Among 11 crystals of space group Cmc2_1, you look for an electronic permittivity of 2.96, with a tolerance of 0.20. The calculations run one by one in the unnamed code with PBE. For each candidate we already know the band gap from previous calculations, as the table shows.

```
candidate  band gap (eV)
Sc3BN4              0.82
SrMgCl4             4.90
Ga3PN2              1.61
SrMgF4              6.70
Al3As2P             1.82
Al3BN4              3.73
NaGe2N3             2.28
B3PN2               3.06
Al2BN3              4.67
SrMgH4              2.74
B3P2N               1.70
```

Earlier results for crystals of space group Cmc2_1 show that a larger band gap mostly goes with a lower electronic permittivity. We use this to choose the next candidate. First you compute SrMgF4 and get 2.15. Since the value falls short of the target, SrMgCl4 comes next, with a smaller band gap of 4.90 eV. It gives 2.93. The value is close enough to 2.96, so this crystal is the answer.